**Dependence of the in-plane stress of Si4Ge3Sn3 (Imm2) on the biaxial strain in the (001) plane**

At what biaxial strain in the (001) plane does the in-plane stress of Si4Ge3Sn3 (Imm2) come to -1.1 GPa, within 0.2 GPa? To find out, calculations were run with PBE in VASP 6.6.1. Calculations are available only at the settings -1.5, -0.75, +0.75 and +1.5 %.

Starting at +0.75 %, the calculation produces 0.8 GPa. The value so far is too high. Since more stretching needs more tensile stress, the next run used -1.5 %, which gave -1.6 GPa. The last two results, joined by a straight line, point to about -1.03 %. Since the nearest available setting is -0.75 %, the next run is made there. It gives -0.8 GPa. No available setting meets the tolerance. The settings -1.5 % and -0.75 % are neighbours, and the target of -1.1 GPa lies between their results, but neither result is close enough. The closer of the two is -0.75 %, with -0.8 GPa. A straight line between the two results reaches the target at about -1.03 %.